We have 11 scandium vacancies. We want one whose defect formation energy is 2.40 eV, give or take 0.30 eV. The defect formation energy comes from r2SCAN calculations in VASP, one crystal after another.

We already know the outward shift of the neighbours of every candidate from earlier calculations. Here they are.

| candidate | crystal structure | defect | mean outward shift of neighbours (Å) |
|---|---|---|---|
| Sc5Al3N8 | C2/m | Sc vacancy (site 2 of 3), cell of 31 atoms | 0.12 |
| YSc3Al2N6 | P3m1 | Sc vacancy (site 2 of 3), cell of 47 atoms | 0.10 |
| ScAl2 | cubic Laves | Sc vacancy, cell of 23 atoms | 0.01 |
| MgSc7 | P-6m2 | Sc vacancy (site 2 of 3), cell of 23 atoms | 0.01 |
| ScAl2InN4 | P3m1 | Sc vacancy, cell of 31 atoms | 0.13 |
| Sc2AlN3 | Cmcm | Sc vacancy (site 1 of 2), cell of 23 atoms | 0.09 |
| Sc2GaInO6 | R3 | Sc vacancy (site 2 of 2), cell of 39 atoms | 0.18 |
| Sc4InN5 | R-3m | Sc vacancy (site 2 of 2), cell of 29 atoms | 0.16 |
| Sc7AlN8 | P2/m | Sc vacancy (site 2 of 5), cell of 31 atoms | 0.12 |
| ScAuGe | P6_3mc | Sc vacancy, cell of 35 atoms | -0.05 |
| Sc5AlN6 | P2/m | Sc vacancy (site 2 of 3), cell of 23 atoms | 0.09 |

We use a trend from earlier results. In scandium vacancies, the defect formation energy is mostly higher when the outward shift of the neighbours is larger. We start with the Sc vacancy in YSc3Al2N6. The result is 9.96 eV. Too high. We move to a smaller outward shift of the neighbours and pick the Sc vacancy in ScAuGe, whose outward shift of the neighbours is -0.05 Å. This gives 2.56 eV. So this is the crystal we were looking for.